A target effective electron mass among crystals that contain phosphorus

To find a crystal with an effective electron mass of 0.340 mₑ, within 0.020 mₑ, among 14 crystals that contain phosphorus, we calculate the effective electron mass of the candidates one by one, with AM05 in SIESTA 5.4.2. Before choosing, we list the band gap of each candidate, which earlier calculations have already provided.

| candidate | structure | band gap (eV) |
|---|---|---|
| Ga8SbAsP6 | Cm | 0.593 |
| K4HgAsP | R3m | 0.977 |
| GaBSbP | P3m1 | 0.712 |
| AlIn2P3 | Imm2 | 1.437 |
| InP | wurtzite | 0.688 |
| Mg3AsP | Cmme | 0.425 |
| Ca3PCl3 | Pm-3m | 1.768 |
| CsRbP2H4O8 | Pm | 5.335 |
| Li3LaAsP | P3m1 | 0.434 |
| Al5AsP4 | R3m | 1.265 |
| K4HgP2 | R-3m | 1.129 |
| B4PN3 | P-43m | 1.476 |
| Li2BiPO6 | R3 | 1.084 |
| Al4As3P | Pmm2 | 1.304 |

We are guided by earlier results for crystals that contain phosphorus, in which those with a larger band gap mostly show a larger effective electron mass.

We start with Ga8SbAsP6, which gives 0.098 mₑ.

We are below the target, so we move to a larger band gap and take Ca3PCl3 (1.768 eV). The result is 0.423 mₑ.

Treating the last two results as lying on a straight line, we expect the target near a band gap of 1.468 eV. We take B4PN3, whose band gap of 1.476 eV is closest, and get 0.337 mₑ.

This crystal satisfies the requirement, and we can stop after three runs.